At what pressure does AlBAs2 (P-4m2) reach a band gap of 0.49 eV, to within 0.01 eV? I run LDA calculations in GPAW to answer that. For the structures, I rely on relaxations done with PBEsol before the present calculations. The available runs cover 0, 2, 4 and 6 GPa, with nothing in between.

At 0 GPa, the first run comes out at 0.64 eV. The first run was made at an extreme of the available settings, and the value obtained was too high. Only the settings on one side therefore remain, and 2 GPa is taken next. It gives 0.60 eV. A straight line through the last two runs reaches the target at about 7.5 GPa. The nearest setting available is 6 GPa, and it gives 0.49 eV. That result is close enough to 0.49 eV, and the search ends after three runs.